Target: a minimum direct gap of 2.987 eV (tolerance 0.090 eV) among 12 crystals of space group P3m1. I run LDA in GPAW on one candidate after another. The geometries come from an earlier relaxation with r2SCAN. Known mean atomic mass of each candidate:

| candidate | mean atomic mass (u) |
|---|---|
| Ca2Mg4Bi3Sb | 93 |
| MgZnSeS | 50 |
| Ca2Mg4Bi3As | 88 |
| Zn5Hg3SeS7 | 77 |
| Ca2Mg4Bi3P | 84 |
| Mg3ZnSe2S2 | 45 |
| CdPbS2 | 96 |
| HfSi3C4 | 39 |
| LaAlO3 | 43 |
| AlGaInP3 | 51 |
| MgZn7Se2S6 | 52 |
| Si4GeC5 | 25 |

For crystals of space group P3m1, earlier results suggest that the minimum direct gap is mostly smaller where the mean atomic mass is higher. I pick candidates on that basis. The first crystal I calculate is LaAlO3, with a minimum direct gap of 2.596 eV. Since the value is too low, I pick HfSi3C4, whose mean atomic mass is lower at 39 u. Result: 1.269 eV. HfSi3C4 does not follow the guide: its result is further off. So mean atomic mass is not the only thing that matters, and I continue. Since the value is too low, I pick Si4GeC5, whose mean atomic mass is lower at 25 u. Result: 2.959 eV. This is the crystal I was looking for, and the search ends after three runs.